We look among 10 crystals that contain cadmium for one whose volume per atom equals 15.54 Å³ to within 0.70 Å³. Each candidate in turn receives a PBE calculation in CP2K 2026.2.

The table below gives the known mean atomic mass of each candidate.

```
candidate    structure  mean atomic mass (u)
MnCd5Te4Se2         Cm                107.11
ZnCd2SeS2         P3m1                 72.22
CdGeAsN           P3m1                 68.49
Cd3Te2S         I4/mmm                104.08
ZnCdHg4Te6          C2                145.48
CdHg2Te2Se        P3m1                141.29
CdCoO2          P4/mmm                 50.84
MgZnCd4O6           C2                 52.94
Cd2SeSO8          C2/m                 38.65
MgZn3CdSe5         R3m                 72.77
```

Earlier calculations on crystals that contain cadmium reveal a trend: the crystals with a higher mean atomic mass mostly show a larger volume per atom as well. The search follows this trend.

A first calculation, for MgZn3CdSe5, returns 25.74 Å³.

We are above the target and move to Cd2SeSO8, whose mean atomic mass of 38.65 u is lower. This gives 14.63 Å³.

Drawing a straight line through the two latest results, we expect the target at a mean atomic mass of roughly 41.44 u. CdCoO2, with 50.84 u, lies nearest among the rest. It yields 11.95 Å³.

Against the rule of thumb, the result for CdCoO2 moves away from the target. The mean atomic mass is thus only part of the picture, and we go on. Since the result falls short of the target, the next candidate has a higher mean atomic mass. We take CdGeAsN (68.49 u) and find 20.31 Å³.

The last two results, joined by a straight line, point to a mean atomic mass of about 58.42 u. Of the candidates left, MgZnCd4O6 (52.94 u) comes closest, and its calculation returns 15.44 Å³.

The result meets the target of 15.54 Å³, so this crystal is the one sought.